Locating a prescribed Young's modulus within crystals that contain nickel

This search runs through 11 crystals that contain nickel one at a time, calculating the Young's modulus with SevenNet-0 in SevenNet, until one gives 144 GPa within 4 GPa. From earlier calculations, the formation energy is known for each candidate. The values are:

```
candidate             formation energy (eV/atom)
Ni3Sn2Bi2 (Cm)                           -0.1280
Cr5Ni4Pt (P4/mmm)                         0.0186
Fe8CoNi3 (P-3m1)                          0.0002
CoNi3Si2 (Pmc2_1)                        -0.5539
Ti2NiSe2S2 (C2/m)                        -1.0656
VNiSi (half-Heusler)                     -0.3364
Al4Ni3Ag (P4/mmm)                        -0.4955
Ni4Si3Ge (P2_1/m)                        -0.4548
VFeNi6 (Cmmm)                            -0.1301
Ni2PtRu3 (Pmma)                           0.1029
CoNiPt (P4/nmm)                           0.0406
```

The choice of the next candidate follows a trend from earlier results for crystals that contain nickel: where the formation energy is higher, the Young's modulus is mostly higher as well. The calculation for VNiSi comes first and yields 110 GPa. Below target, so the next candidate is Fe8CoNi3, with a higher formation energy of 0.0002 eV/atom. It gives 187 GPa. Fitting a straight line to the last two points places the target near a formation energy of -0.1878 eV/atom. VFeNi6, with -0.1301 eV/atom, is nearest among those left and yields 158 GPa. Total: three runs. Expected formation energy of the wanted crystal, from the data and the guiding rule: -0.3364 eV/atom to -0.1301 eV/atom. No untried candidate lies within these bounds, so the search closes here. The closest result was that of VFeNi6, with 158 GPa.